# Which of the crystals that contain zinc has the required minimum direct gap

The task is to find which of 12 crystals that contain zinc has a minimum direct gap of 5.11 eV, within 0.07 eV. The minimum direct gap is computed with MS2 in GPAW, one candidate at a time. The structures used here were first relaxed with PBE. The tabulated values were then calculated on those fixed structures. The candidates and their known mean atomic mass are listed below.

| candidate | mean atomic mass (u) |
|---|---|
| ZnHg2S3 (P3m1) | 93.79 |
| ZnO (rock salt) | 40.69 |
| ZnHgS2 (R3m) | 82.52 |
| MgZnO2 (P3m1) | 30.42 |
| Na2ZnTe2 (P2_1/c) | 73.31 |
| ZnS (zinc blende) | 48.72 |
| ZnCdSeS (P3m1) | 72.21 |
| Mg3Zn2CdSe6 (P3m1) | 65.83 |
| Zn2TeSe (P3m1) | 84.33 |
| MgZnSeS (P3m1) | 50.18 |
| MgZnF4 (P-42_1m) | 27.61 |
| Zn2As3I (C2/c) | 80.40 |

In earlier results for crystals that contain zinc, candidates with a higher mean atomic mass mostly showed a smaller minimum direct gap. That trend guides the selection here. The first candidate is MgZnO2, and its minimum direct gap comes out at 1.75 eV. The result falls short, so we pick MgZnF4, with a lower mean atomic mass of 27.61 u. Its result is 5.15 eV. That meets the requirement, and this crystal is the one the search was after. The search took two runs.